We wanted to find the biaxial strain in the (0001) plane at which Al2O3 (R-3c) had a minimum optical phonon frequency of 309.75 cm⁻¹, give or take 1.00 cm⁻¹. For that we ran PBEsol in VASP. Only the settings -2, -1, 0, +1 and +2 % are admissible for the calculations.

To begin with we ran at 0 %, and the result was 300.33 cm⁻¹.
That was too low, and from one run we could not tell which way to move, so we ran a second one at -1 %. It gave 305.41 cm⁻¹.
From the last two runs, a linear estimate gave about -1.9 %. We could not run exactly there, so we took -2 % and got 310.21 cm⁻¹.
So we had hit the target within the tolerance and stopped.